## Screening crystals that contain aluminium by electronic permittivity

The target is an electronic permittivity of 3.25, with a tolerance of 0.20. There are 14 crystals that contain aluminium to choose from. Each electronic permittivity comes from a PBE calculation in Quantum ESPRESSO 7.5. Earlier calculations give the minimum direct gap for every candidate. They are listed here.

| candidate | structure | minimum direct gap (eV) |
|---|---|---|
| Al2AsP | Pm | 1.411 |
| Al2Ga2AsP3 | Amm2 | 1.405 |
| AlB3N4 | P-43m | 3.603 |
| AlN | wurtzite | 4.007 |
| MgAl2O4 | R3m | 4.383 |
| Ga3AlN4 | P3m1 | 2.157 |
| NbAlO4 | Cmmm | 1.468 |
| ScAlInN3 | P-3m1 | 1.481 |
| TaAlPb2O6 | P4/mmm | 1.621 |
| LiAlC | P6_3/mmc | 1.820 |
| Al2InN3 | Cmc2_1 | 2.144 |
| Al4AsP3 | Cm | 1.727 |
| ScAlN2 | P-4m2 | 2.943 |
| Al2AsP | P-4m2 | 1.488 |

Earlier results for crystals that contain aluminium show a trend. Those with a larger minimum direct gap mostly have a lower electronic permittivity. This trend guides the choice of candidates.

For Al4AsP3, the first candidate, the electronic permittivity is 8.49.

The value exceeds the target. The search moves to a larger minimum direct gap. AlN has 4.007 eV and gives 4.56.

This lies above the target. Next is MgAl2O4, whose minimum direct gap is larger, at 4.383 eV. Its result is 3.17.

This crystal meets the target. No further candidates were checked.